The aim is a crystal with a formation energy of -2.19 eV/atom, within 0.08 eV/atom, chosen from 12 crystals that contain tin. Candidates are calculated one by one with PBE+U in VASP 6.6.1.

I already know the mean atomic mass of all candidates. Here it is:

```
candidate	mean atomic mass (u)
La3Fe5SnO14 (P321)	45.2
MnSn2Pb2O8 (P2_1/m)	64.2
CoAgSnO4 (Imma)	49.9
Na4Eu2SnAs4 (Cc)	74.0
Na2Cr2SnO6 (C2/m)	33.2
La3CoSnO8 (Cmcm)	55.6
Fe2SnF6 (P4_2/mnm)	38.3
Mn3FeSn2O8 (C2/m)	41.9
Mn3Ag2SnO8 (Cmc2_1)	44.8
Eu2SnP2 (Ibam)	96.9
CsNiSn3O8 (Cm)	52.0
Mn3SnAs4O16 (Pm)	35.0
```

Among crystals that contain tin, a higher mean atomic mass has mostly gone with a higher formation energy in earlier results, so I let that steer the search.

1. I start with CoAgSnO4, whose formation energy comes out at -1.36 eV/atom.
2. That is too high, so I turn to a crystal with a lower mean atomic mass: Na2Cr2SnO6, at 33.2 u. It gives -2.21 eV/atom.

That meets the target -2.19 eV/atom within the tolerance, so the search ends with this crystal.